At what biaxial strain in the (0001) plane does the band gap of Sc2AlGaO6 (R3) come to 3.957 eV, within 0.040 eV? To answer this, we carried out PBE calculations with VASP 6.6.1. Runs could be performed only at 0, +1.2, +2.4 and +3.6 %.

The search begins at 0 %, with a result of 4.494 eV.

Because the first run was made at an extreme setting and its value came out too high, the search can move in one direction only. With +2.4 %, the result is 3.954 eV.

That result lies within the tolerance, so the search stops after two runs.

Between the runs, an interpolated estimate for exactly 3.957 eV is about +2.39 %.